**Which of the films with (10-10) faces reaches a wanted surface energy**

Here I try to find, out of 11 films with (10-10) faces, one whose surface energy is 2.27 J/m² within 0.10 J/m². Each candidate is calculated separately with PET-MAD-S 1.6 in UPET 0.3.1. I list below the mean nearest-neighbour distance of each candidate, as known from earlier calculations.

```json
[
  {"candidate": "CsCdBr3(10-10)", "crystal structure": "P6_3/mmc", "film": "13.2 Å", "mean nearest-neighbour distance (Å)": 2.9674},
  {"candidate": "Li2SnF6(10-10)", "crystal structure": "P-31m", "film": "17.5 Å", "mean nearest-neighbour distance (Å)": 1.9624},
  {"candidate": "AlW2N(10-10)", "crystal structure": "P6_3/mmc", "film": "9.8 Å", "mean nearest-neighbour distance (Å)": 2.2272},
  {"candidate": "AlAgO2(10-10)", "crystal structure": "P6_3/mmc", "film": "10.0 Å", "mean nearest-neighbour distance (Å)": 1.9367},
  {"candidate": "Ba3BiN(10-10)", "crystal structure": "P6_3/mmc", "film": "13.5 Å", "mean nearest-neighbour distance (Å)": 2.8769},
  {"candidate": "ThNa2F6(10-10)", "crystal structure": "P-62m", "film": "10.4 Å", "mean nearest-neighbour distance (Å)": 2.2531},
  {"candidate": "NbN(10-10)", "crystal structure": "NiAs type", "film": "5.1 Å", "mean nearest-neighbour distance (Å)": 2.1176},
  {"candidate": "HfTiC2(10-10)", "crystal structure": "R-3m", "film": "5.5 Å", "mean nearest-neighbour distance (Å)": 2.0323},
  {"candidate": "PtAs(10-10)", "crystal structure": "NiAs type", "film": "13.4 Å", "mean nearest-neighbour distance (Å)": 2.5835},
  {"candidate": "Ga3As2P(10-10)", "crystal structure": "P6_3mc", "film": "6.8 Å", "mean nearest-neighbour distance (Å)": 2.3633},
  {"candidate": "InAs(10-10)", "crystal structure": "wurtzite", "film": "11.3 Å", "mean nearest-neighbour distance (Å)": 2.6093}
]
```

Among films with (10-10) faces, those with a larger mean nearest-neighbour distance have mostly shown a lower surface energy in earlier results. I relied on this when selecting candidates.

1. The first candidate is InAs(10-10), with a surface energy of 0.50 J/m².
2. Too low, so next comes NbN(10-10) with a smaller mean nearest-neighbour distance of 2.1176 Å, giving 2.23 J/m².

This crystal meets the target of 2.27 J/m², which ends the search.